This search looks among 10 crystals of four elements for one whose formation energy is −0.7620 eV/atom within 0.1000 eV/atom, calculating candidates one by one with SevenNet-l3i5 in SevenNet. The mean nearest-neighbour distance of each candidate is known from earlier calculations and is listed in the following table.

| candidate | structure | mean nearest-neighbour distance (Å) |
|---|---|---|
| Zr2NbCN2 | I4mm | 2.237 |
| HfNbPb2O6 | P4/mmm | 2.231 |
| Gd2TiAlO6 | P4/mmm | 2.043 |
| LiZrNbAg | Pmm2 | 2.698 |
| KLaHf2O6 | P4/mmm | 2.221 |
| Sr6SiGeO2 | Imm2 | 2.691 |
| HfRuSn2O6 | C2/m | 2.116 |
| TaPb2BiO6 | Fm-3m | 2.233 |
| Nb2V2SiGe | P4mm | 2.579 |
| Zr4Ti4Ag3Hg | I4mm | 2.910 |

For crystals of four elements, earlier results indicate that the formation energy is mostly higher where the mean nearest-neighbour distance is larger, and the search made use of this.

The first calculation, for HfNbPb2O6, yields −2.2294 eV/atom.

The value falls short of the target, so the next candidate has a larger mean nearest-neighbour distance. This is Nb2V2SiGe, with 2.579 Å, and it gives −0.5552 eV/atom.

With the result too high, the search moves to Zr2NbCN2, whose mean nearest-neighbour distance of 2.237 Å is smaller, and obtains −1.2324 eV/atom.

After three runs, no untried candidate remains with a mean nearest-neighbour distance between 2.237 Å and 2.579 Å, which is the interval where the results and the guiding rule place the wanted crystal. Of the crystals computed, Nb2V2SiGe came closest, with −0.5552 eV/atom.